This page records a search among 15 crystals that contain sodium for a formation energy of −0.79 eV/atom, with a tolerance of 0.07 eV/atom. Each candidate is calculated in turn with revTPSS in VASP 6.6.1.

We already have the mean nearest-neighbour distances of all the candidates from earlier work:

```
candidate	structure	mean nearest-neighbour distance (Å)
KNaNbBiO6	F-43m	2.192
Na3SbS4	I-43m	2.578
Na3AsS4	I-43m	2.454
NaHF2	R-3m	1.444
NaLiS2	P6_3/mmc	2.442
Na2NbBiO6	Fm-3m	2.181
NaSbSe2	Pmmn	2.838
Na2CdSe2O6	R-3m	1.910
Na3TaS4	I-43m	2.527
NaMgBi	P4/nmm	3.085
Na2TaNbO6	Fm-3m	2.147
Cs2NaAlH6	Fm-3m	2.104
Na2SnPbO4	P-6m2	2.179
Na3P	ReO3 type	2.757
Na3NbS4	I-43m	2.528
```

Previous results for crystals that contain sodium point to a trend: a larger mean nearest-neighbour distance mostly comes with a higher formation energy. The search follows this trend.

The first candidate is KNaNbBiO6, and its formation energy comes out as −1.71 eV/atom. The value falls short of the target, which points to a larger mean nearest-neighbour distance. The next candidate is NaSbSe2, with 2.838 Å, giving −0.68 eV/atom. From a straight line through the last two results, the mean nearest-neighbour distance we want is about 2.769 Å. The nearest remaining candidate is Na3P (2.757 Å), giving −0.24 eV/atom. Contrary to the rule of thumb, Na3P takes us further from the target. The mean nearest-neighbour distance evidently does not decide everything, and we carry on. Since the value is too high, a crystal with a smaller mean nearest-neighbour distance comes next. That is NaLiS2, at 2.442 Å, and it yields −0.95 eV/atom. The last two results, taken on a straight line, reach the target at a mean nearest-neighbour distance of approximately 2.513 Å. The candidate closest to this value is Na3TaS4 (2.527 Å), for which the result is −1.13 eV/atom. Against the rule of thumb, Na3TaS4 ends up further from the target. The mean nearest-neighbour distance is therefore only part of the picture, and the search continues. Since the value is too low, a crystal with a larger mean nearest-neighbour distance comes next. That is Na3SbS4, at 2.578 Å, and it yields −0.84 eV/atom. That makes this the crystal we were after, and the search is complete.